Using VASP with r2SCAN, we search for the biaxial strain in the (0001) plane at which the effective hole mass of La3AgGeS7 (P6_3) equals 1.16 mₑ to within 0.02 mₑ. Only the following settings can be computed: -2, -1, 0, +1 and +2 %.

A first run at 0 % gives a value of 1.10 mₑ. This is too low, and a single run does not tell us which way to go, so we make a second run at -1 %. It gives 1.06 mₑ. That step moved us away from the target. The next run is therefore at +1 %, on the other side, and gives 1.12 mₑ. By a linear estimate through the last two runs, the target lies near +2.3 %. The run at +2 %, the nearest available setting, gives 1.21 mₑ. No available setting meets the target of 1.16 mₑ. It lies between the results for the neighbouring settings +1 % and +2 %, yet both miss it by more than the tolerance. The best we can offer is +1 %, which gives 1.12 mₑ, and a linear interpolation puts the target at roughly +1.4 %.